The task is to find the strain along [11-20] under uniaxial stress at which the uniaxial stress of Si9Sn5 (R3m) reaches -1.11 GPa, within 0.20 GPa, using PET-OMAD-S calculations in UPET. Runs are possible at -2.4, -1.2, +1.2 and +2.4 % only, so the answer has to be one of these settings.

At -2.4 %, the first run yields -2.17 GPa. So far the result is too low, and because more stretching needs more tensile stress, the search moves to -1.2 %. There the calculation gives -1.05 GPa. This is within the tolerance, and the search ends after two runs.